### Screening crystals of space group P3m1 for a specified minimum optical phonon frequency

This entry documents a search among 15 crystals of space group P3m1 for a minimum optical phonon frequency of 92.26 cm⁻¹ (tolerance 5.00 cm⁻¹), evaluating candidates individually with PBE+D3(BJ) in VASP. The mean atomic mass of each candidate is already known and is listed below.

```
candidate  mean atomic mass (u)
AlB3PN3                    16.6
TiSeS                      53.0
TiSnS4                     49.1
AlBiO3                     56.8
Ga4Te3S                    86.7
SiSeS                      46.4
Ga2SiTe                    73.8
MgZnO2                     30.4
Sn2I3Br                   116.3
Re2SeS3                    91.3
ScInSe3                    79.3
PtSnS4                     73.7
Ca2I3Br                    90.1
ZnCdAsI                    94.9
SnPbP2                     97.0
```

For crystals of space group P3m1, earlier results indicate that mean atomic mass and minimum optical phonon frequency mostly move in opposite directions. Candidates with a higher mean atomic mass are therefore expected to have a lower minimum optical phonon frequency.

The first calculation, for ScInSe3, yields 26.68 cm⁻¹.

Since the result is below target, SiSeS is chosen for its lower mean atomic mass of 46.4 u. It gives 177.56 cm⁻¹.

A linear estimate from the last two results places the target near a mean atomic mass of 65.0 u. The closest remaining candidate is AlBiO3, at 56.8 u, which yields 88.89 cm⁻¹.

The search therefore ends with this crystal, having required three runs in total.